Screening crystals of space group R-3m that contain phosphorus by mean nearest-neighbour distance

This part records a search among 14 crystals of space group R-3m that contain phosphorus for a mean nearest-neighbour distance of 2.31 Å, within 0.04 Å. Each candidate was calculated on its own with LDA in GPAW 26.7.0. For all candidates the mean atomic mass was known beforehand, as listed here.

<table>
<tr><th>candidate</th><th>mean atomic mass (u)</th></tr>
<tr><td>Ba2PCl</td><td>85</td></tr>
<tr><td>Ca2P</td><td>37</td></tr>
<tr><td>BP</td><td>21</td></tr>
<tr><td>Ba2PI</td><td>108</td></tr>
<tr><td>Hf2PC</td><td>100</td></tr>
<tr><td>GaP</td><td>50</td></tr>
<tr><td>Al2SbP</td><td>52</td></tr>
<tr><td>Sr2PCl</td><td>60</td></tr>
<tr><td>Al2AsP</td><td>40</td></tr>
<tr><td>P</td><td>31</td></tr>
<tr><td>K3Cu3P2</td><td>46</td></tr>
<tr><td>Sr2PI</td><td>83</td></tr>
<tr><td>As3P</td><td>64</td></tr>
<tr><td>Al2BiP</td><td>73</td></tr>
</table>

In my earlier results for crystals of space group R-3m that contain phosphorus, those with a higher mean atomic mass mostly also have a larger mean nearest-neighbour distance. I used this to guide the choice, but only within crystals of space group R-3m that contain phosphorus.

I calculated BP first. The result was 1.85 Å. The value lies below the target, so I went on to Al2SbP, whose mean atomic mass is higher (52 u). It gave 2.60 Å. From a linear estimate through the last two results, the target lies near a mean atomic mass of 40 u. The closest remaining candidate is Al2AsP, at 40 u. It gave 2.53 Å. Since the result was too high, the next candidate needed a lower mean atomic mass. I chose P, with 31 u, and got 2.30 Å. The value is close enough to 2.31 Å, so this crystal is the one I wanted, found after four runs.